This memo records a search for the shear strain between [001] and [110] at which Mg4Se3S (Pm-3m) reaches a band gap of 3.26 eV, give or take 0.01 eV. All runs use PBE0@PBE in GPAW. I did not relax the structures in this step. They had been relaxed with PBE beforehand. Runs are available only at 0, +1.2, +2.4 and +3.6 %.

A first calculation at 0 % yields 3.45 eV.
The first run was at the end of the setting range, and its value was too high. With only one direction left, I moved to +2.4 %, which gave 3.33 eV.
The straight line through the last two results meets the target at about +3.8 %. At +3.6 %, the closest setting, the result is 3.26 eV.
That is within tolerance, so I stopped there.

I list the runs here in the sequence in which I carried them out.

| strain (%) | band gap (eV) |
|---|---|
| 0 | 3.45 |
| 2.4 | 3.33 |
| 3.6 | 3.26 |